**Share of Ni replaced by Mn and the formation energy of TiNi2O4 (spinel)**

At which share of Ni replaced by Mn does the formation energy of TiNi2O4 (spinel) reach -1.71 eV/atom, within 0.02 eV/atom? Calculations with PBEsol in VASP 6.6.1 answer this. The available settings are 0, 25, 50, 75 and 100 %. No others can be used.

A first run at 100 % gives -2.09 eV/atom. The search started from an extreme setting. That run gave a value that was too low. All remaining settings therefore lie on one side. The next choice was 75 %, which gave -2.00 eV/atom. The step helped but was too small. Going on to 50 % gives -1.91 eV/atom. This moved toward the target, but not far enough. We go further, to 25 %. The result is -1.82 eV/atom. The value moved the right way but has not reached the target. We continue to 0 %. It yields -1.72 eV/atom. The result lies within the tolerance. No further runs are needed.